This search looks among 10 crystals that contain phosphorus for one with a band gap of 1.477 eV, within 0.090 eV. Candidates are calculated one by one with PBEsol in VASP.

The table below gives the mean atomic mass of each candidate, which is already known.

| candidate | structure | mean atomic mass (u) |
|---|---|---|
| Bi2P2Te2S | P2/m | 109.60 |
| AlGaIn2As3P | Cm | 72.76 |
| Al2Ga2SbAsP2 | C2 | 56.51 |
| Na3PS4 | I-43m | 28.52 |
| ErScP2O8 | I-4m2 | 33.51 |
| Al2GaP3 | I-4m2 | 36.10 |
| TaNbP2 | Cm | 83.95 |
| Ga2In2Sb2AsP | Cm | 89.81 |
| TaWMo2P4 | P-6m2 | 85.07 |
| Mg3PH3 | Pm-3m | 15.27 |

We choose candidates using a trend in earlier results for crystals that contain phosphorus. In these, the band gap is mostly smaller when the mean atomic mass is higher.

We start with Na3PS4, which gives 2.140 eV. This is too high, so the next candidate has a higher mean atomic mass: Al2Ga2SbAsP2, with 56.51 u. It gives 0.864 eV. Joining the last two results by a straight line points to a mean atomic mass near 43.06 u. Al2GaP3 is nearest among those left, with 36.10 u, and gives 1.454 eV. This crystal meets the target. The search took three runs.